I search for the biaxial strain in the (0001) plane that gives Si7Ge (R3) a volume per atom of 18.47 Å³ (tolerance 0.02 Å³), calculating with Tersoff in LAMMPS 22 Jul 2025. Runs are possible at -1.5, -1, -0.5 and 0 % only, so I have to work with those points.

The first setting I try is 0 %. Result: 18.64 Å³. The value so far is too high. Since stretching a crystal usually gives it more volume, I moved to -1 %, which gives 18.42 Å³. The results at -1 % and 0 % bracket the target. I try -0.5 %, in between, and get 18.53 Å³. Search finished with no setting inside the tolerance. -1 % and -0.5 % sit next to each other and their results enclose 18.47 Å³. The better of the two is -1 %, giving 18.42 Å³. A straight line through both results crosses 18.47 Å³ at about -0.77 %.